The question was at which pressure the mean nearest-neighbour distance of Ba2SrTi3O9 (Cmmm) reaches 2.1316 Å, within 0.0040 Å. It was answered by calculations with PBE in CP2K 2026.2. The answer has to be looked for among 0, 5, 10 and 20 GPa, since runs are possible at these settings only.

At 0 GPa, the first run gave 2.1629 Å.

The run so far gave a value that is too high, and pressure usually brings the atoms closer together. This points towards 5 GPa, which was run next and gave 2.1428 Å.

From a straight line through the last two runs, the target is expected at about 7.8 GPa. The closest available setting is 10 GPa, and it gave 2.1247 Å.

Neither 5 GPa nor 10 GPa gives a result within the tolerance, although the target of 2.1316 Å lies between their results and no available setting lies between them. The closest value, 2.1247 Å, was obtained with 10 GPa. The target would be reached at about 8.1 GPa on a straight line between the two.